To find the biaxial strain in the (001) plane at which the volume per atom of LiAg3Cl4 (C2/m) is 21.218 Å³, within 0.030 Å³, I ran a series of calculations with PBE in GPAW 26.7.0. The settings open to us are -1.5, 0, +1.5 and +3 %, and no other values can be run.

The first run, at 0 %, gave 20.990 Å³. The value so far was too low, and since stretching a crystal usually gives it more volume, the next setting had to lie on the side that corrects this. I chose +3 %, which gave 21.470 Å³.

Drawing a straight line through the last two results puts the target at roughly +1.4 %. The closest setting I could use was +1.5 %, and there the result was 21.223 Å³. Since this lies within the tolerance, the search was complete after three runs.